The 14 crystals of four elements are searched for a minimum direct gap of 6.07 eV, within 0.07 eV, by calculating one candidate at a time with mBJ in VASP 6.6.1. The structures used here are those relaxed with PBE. The mean atomic mass of each candidate is already known:

```
candidate,structure,mean atomic mass (u)
Mg3Zn4CdS8,Pm,44
ScZnGaO4,R3m,35
AlGaCu2O4,P-3m1,36
RbLiTa2O6,Amm2,55
Cs4TaBiF12,P-3m1,64
HfSi2GeO8,I-4m2,36
Sr2ScS3F,I4mm,48
HfPt2SnS8,C2/m,79
La3Si2N3O4,Immm,48
HfCd4SnO8,P2/m,62
SrTi2PbO6,Pmm2,49
LuScSi2O7,C2,35
Zn2CdSe2S,Cm,72
ScTaSn2O6,P4/mmm,56
```

For crystals of four elements, earlier results link a higher mean atomic mass mostly to a smaller minimum direct gap. The search uses this to choose candidates.

The first candidate is HfCd4SnO8, with a minimum direct gap of 2.67 eV. To bring the value up, LuScSi2O7 with a lower mean atomic mass (35 u) is calculated next: 6.06 eV. With the result inside the tolerance of the target, this crystal is the one sought. The search took two runs.